Which biaxial strain in the (111) plane brings the volume per atom of InAs (zinc blende) to 29.894 Å³? We accept anything within 0.030 Å³. To find out, we run CHGNet 0.3.0 in the chgnet package. There are runs at -1.2, 0, +1.2 and +2.4 %. Those are the only settings we can use.

The first run is at 0 %. It gives 29.608 Å³. The value came out too low. What we know is that stretching a crystal usually gives it more volume. So +2.4 % is the sensible next step. It gives 29.969 Å³. Between 0 % and +2.4 % the value crosses the target. We try +1.2 % in that range and get 29.894 Å³. This is close enough to 29.894 Å³. We are done, after three runs.